Target: ionisation energy of 5.871 eV (tolerance 0.040 eV). Candidates: 10 films that contain aluminium. Method: r2SCAN+D3(BJ), VASP 6.6.1, one candidate per run. The calculations use structures previously relaxed with PBEsol. The table lists the band gap of every candidate, taken from earlier calculations.

| candidate | crystal structure | film | band gap (eV) |
|---|---|---|---|
| AlP(110) | zinc blende | 7.7 Å | 1.732 |
| Al7Sb2As5(110) | – | 14 Å, Sb at the surface | 0.529 |
| Al2O3(0001) | – | 9 Å, Al at the surface | 5.685 |
| AlGaAsN(11-20) | R3m | 7.1 Å | 0.713 |
| Al5Sb4As(11-20) | R3m | 8.6 Å | 0.985 |
| Al2Ga2InP5(100) | I-4m2 | 3.9 Å | 1.980 |
| Al3GaSb4(11-20) | R3m | 10.9 Å | 0.699 |
| AlN(10-10) | wurtzite | 8.1 Å | 3.039 |
| Al2SbP(11-20) | P3m1 | 8.2 Å | 1.490 |
| AlAs(11-20) | wurtzite | 6.0 Å | 1.249 |

In earlier results for films that contain aluminium, band gap and ionisation energy mostly rise together: a larger band gap means a higher ionisation energy. This informs which candidate is tried.

AlGaAsN(11-20) is calculated first. Result: 5.165 eV.

The value is too low. Al2Ga2InP5(100), whose band gap is larger at 1.980 eV, is calculated next and gives 5.675 eV.

Fitting a straight line to the last two points gives a band gap of about 2.467 eV. AlN(10-10), at 3.039 eV, is the nearest match left. It yields 5.870 eV.

The result matches 5.871 eV, so this crystal is the one sought. The search ends after three runs.